We searched for the biaxial strain in the (0001) plane at which Si5PbN8 (R-3m) had a band gap of 1.02 eV, allowing a deviation of 0.06 eV. All runs used GFN1-xTB in tblite 0.8.0. We restricted ourselves to 0, +1.5, +3 and +4.5 %, because no calculations could be carried out at any other setting.

As a starting point we chose +3 %. The result was 1.15 eV.

We were above the target and did not yet know the direction, so we tested +4.5 %. The result was 0.86 eV. No available setting gave a value within the tolerance. The target of 1.02 eV was between the results for +3 % and +4.5 %, and since these two were neighbours, there was nothing left to test between them. We recorded +3 % as the closest, with 1.15 eV, and noted that a straight line between the two results crossed the target at about +3.7 %.